Task: find the pressure at which the volume per atom of TaB2 (P6/mmm) reaches 9.055 Å³, within 0.010 Å³. Each trial is an r2SCAN calculation in the unnamed plane-wave code. For this exercise, the available settings are limited to 0, 2, 4 and 8 GPa.

The search begins at 0 GPa, which gives 9.115 Å³.
So far the result is too high, and it is known that pressure lowers the volume per atom. The search therefore continues with 4 GPa and obtains 9.002 Å³.
Taking a straight line through the last two points, the target falls at about 2.1 GPa. Running at the nearest setting, 2 GPa, gives 9.058 Å³.
The target of 9.055 Å³ is now met within the tolerance, and the search is complete.

Below, each run appears in the order it was made.

```
pressure (GPa)  volume per atom (Å³)
0                              9.115
4                              9.002
2                              9.058
```